Here we search 14 crystals of space group Cmm2 for one whose lattice parameter a comes to 8.425 Å within 0.090 Å. Calculations with SevenNet-0+D3(BJ) in SevenNet 0.13.0 are run for one candidate at a time.

For each candidate we already know the mean atomic mass, as the following table shows.

| candidate | mean atomic mass (u) |
|---|---|
| SiGe2SnO8 | 35.00 |
| ZnIn2Se2S2 | 73.87 |
| Zr2SiSnO8 | 38.10 |
| ZrSn2PbO8 | 55.32 |
| Zr2SnPbO8 | 53.03 |
| Hf2SiSnO8 | 52.65 |
| ZrHfTi2O8 | 41.12 |
| HfSi2GeO8 | 36.27 |
| Hf2GeSnO8 | 56.36 |
| MgZn2CdTe2Se2 | 85.08 |
| Ba3HfTi2O9 | 55.35 |
| Zn2CdHgTe2Se2 | 107.11 |
| ZrHfTi2Se8 | 83.10 |
| Si2GeSnO8 | 31.29 |

For crystals of space group Cmm2, earlier results show that the mean atomic mass and the lattice parameter a mostly rise together, so that a higher mean atomic mass goes with a larger lattice parameter a. We used this trend to pick the next candidate.

1. We start with Hf2GeSnO8. Its lattice parameter a is 6.681 Å.
2. We need to bring the value up, so the next crystal should have a higher mean atomic mass. We pick MgZn2CdTe2Se2 (85.08 u) and get 8.462 Å.

With this result the crystal meets the requirement, and the search stops.